Which of the crystals of three elements meets a minimum direct gap target

The search covers 10 crystals of three elements. Sought: a minimum direct gap of 2.23 eV within 0.09 eV, calculated with PBEsol in VASP, one candidate per run.

Formation energy of each candidate, from earlier calculations:

| candidate | structure | formation energy (eV/atom) |
|---|---|---|
| Cs2NaI3 | P-3m1 | −1.5764 |
| HfSnO3 | cubic perovskite | −2.5259 |
| Ca3ZnF8 | Cmmm | −3.4886 |
| Mg4CdS5 | R3m | −1.2520 |
| KScS2 | R-3m | −1.8034 |
| TiGeC2 | P6_3mc | 0.1947 |
| HfSn3O8 | I-42m | −2.1436 |
| TaAlO4 | P2/c | −3.0276 |
| Ca3MgO4 | P4/mmm | −2.9274 |
| ZrSi3C4 | Amm2 | −0.0128 |

Earlier results for crystals of three elements show that a higher formation energy mostly goes with a smaller minimum direct gap. This guides the choice of the next candidate.

Run 1: Ca3MgO4. Result 3.72 eV. The result is too high. The next candidate is Cs2NaI3, with a higher formation energy of −1.5764 eV/atom. It gives 3.57 eV. Since the value is above the target, ZrSi3C4 follows, with its higher formation energy of −0.0128 eV/atom. It gives 1.53 eV. A lower formation energy should raise the result. Candidate Mg4CdS5 (−1.2520 eV/atom) gives 2.23 eV. The target was 2.23 eV, and this crystal meets it. Search stopped after four runs.